### Target basal-plane lattice thermal conductivity at 300 K of Al2InN3 (I-4m2): search over the biaxial strain in the (001) plane

At which biaxial strain in the (001) plane does Al2InN3 (I-4m2) reach a basal-plane lattice thermal conductivity at 300 K of 129.0 W/(m K), within 1.0 W/(m K)? This is answered with PBEsol calculations in VASP. Only the settings -4.5, -3, -1.5 and 0 % are available for calculation.

Starting at 0 %, the result is 108.1 W/(m K). A value that is too low at the end of the range leaves only one direction open. This was the case for the first run. The next run used −1.5 %. The calculation gave 116.8 W/(m K).

From a straight line through the last two results, the target lies at about −3.6 %. The next run is at −3 % and gives 126.0 W/(m K). The last step moved toward the target without reaching it. Going further, the run at −4.5 % gives 128.7 W/(m K). The target is met at −4.5 %, with 128.7 W/(m K). In total, four runs were made.